# GdScO3 (Pnma): adjusting the share of Gd replaced by Y to match a given net spin moment per atom

Here is a search problem. For GdScO3 (Pnma), at which share of Gd replaced by Y does the net spin moment per atom come to 0.699 μB within 0.050 μB? The runs use r2SCAN in the unnamed code. Only the settings 0, 25, 50 and 75 % are open to us, so we work with these.

Our first try is at 75 %, and it comes out at 0.350 μB.

We began at one end of the range and got a value below the target. The search can only continue in one direction now. Trying 50 % gives 0.700 μB.

We are within the tolerance now, and the search stops.